At which biaxial strain in the (0001) plane does the strain normal to the plane of Cu6PtIr3 (P-6m2) come to -1.9 %? The tolerance is 0.2 %. To answer this, I ran PBEsol calculations in the unnamed plane-wave code. We were limited to runs at -2.4, -1.2, +1.2 and +2.4 %.

The first calculation is at -1.2 %. The result is 1.0 %.

So far the result is too high. Since a crystal that is stretched in a plane usually gets thinner across it, the next setting should be +1.2 %. The run with +1.2 % gives -0.9 %.

I drew a straight line through the last two results. It meets the target at about +2.5 %. The nearest setting is +2.4 %, which gives -1.9 %.

This value is close enough to -1.9 %. No further runs are needed.